Sought: the share of In replaced by Ga at which InAs (zinc blende) has a shear modulus of 47.5 GPa, within 1.0 GPa. Calculated with r2SCAN in the unnamed code. Runs are possible only at the following settings: 0, 25, 50, 75 and 100 %.

At 75 % the result is 41.1 GPa. The result lies below the target, and a single run gives no direction. The run at 100 % gives 47.8 GPa. That is close enough to the target, so the search stops here.